AlGa3P4 (Cm): solving for the biaxial strain in the (001) plane at a wanted density

Target: density of AlGa3P4 (Cm) equal to 3.63 g/cm³ within 0.01 g/cm³, varying biaxial strain in the (001) plane. Method MACE-MPA-0, code MACE 0.3.16. The setting can only take the values -1.5, 0, +1.5 and +3 %.

The initial calculation at 0 % gives 3.56 g/cm³. Current result: too low. Stretching a crystal usually lowers its density, so the correction points one way, and −1.5 % is the next run. It gives 3.63 g/cm³. The target was 3.63 g/cm³, and this result is within the tolerance, which ends the search.